Task: among 11 crystals that contain tin, find one with a mean nearest-neighbour distance of 2.13 Å ± 0.01 Å. Candidates are calculated one by one with MACE-MPA-0+D3(BJ) in MACE 0.3.16. Known mean atomic masses of the candidates:

<table>
<tr><th>candidate</th><th>mean atomic mass (u)</th></tr>
<tr><td>CdCu2SnO4 (C2/m)</td><td>52.8</td></tr>
<tr><td>Si3SnC4 (P-43m)</td><td>31.4</td></tr>
<tr><td>LaTaSn2O6 (R-3)</td><td>65.3</td></tr>
<tr><td>HfSnO4 (Pmc2_1)</td><td>60.2</td></tr>
<tr><td>MgCdSn2O4 (Pm)</td><td>54.8</td></tr>
<tr><td>Zn2SiSnO6 (R3)</td><td>37.4</td></tr>
<tr><td>HfSi2SnO8 (Immm)</td><td>40.1</td></tr>
<tr><td>Si4SnC5 (I-4m2)</td><td>29.1</td></tr>
<tr><td>SnSeS (I2_12_12_1)</td><td>76.6</td></tr>
<tr><td>Ca2ZrSnO6 (R3m)</td><td>38.6</td></tr>
<tr><td>BaSrTiSnO6 (I-4)</td><td>48.8</td></tr>
</table>

In earlier results for crystals that contain tin, the mean nearest-neighbour distance is mostly larger where the mean atomic mass is higher. This was taken as a guide for the search among crystals that contain tin.

HfSnO4 is calculated first: 1.98 Å.

Too low. Next is SnSeS, whose mean atomic mass is higher (76.6 u). Result: 2.47 Å.

Linear estimate: mean atomic mass about 65.2 u. The closest remaining candidate is LaTaSn2O6, at 65.3 u. Result: 2.13 Å.

With this result the search ends, since this crystal is the one being looked for.